The strain along [110] under uniaxial stress at which the volume per atom of K3Bi (Fm-3m) reaches 38.797 Å³, within 0.010 Å³, was sought by calculations at the SevenNet-l3i5+D3(BJ) level with SevenNet. For this search, computations are limited to the settings -1, 0, +1 and +2 %.

The starting point was 0 %, for which 38.882 Å³ was found. A value that is too high has been obtained up to this point. Since stretching a crystal usually gives it more volume, the setting −1 % is selected next, and the result is 38.804 Å³. The tolerance is met, and the search is concluded with two runs in total.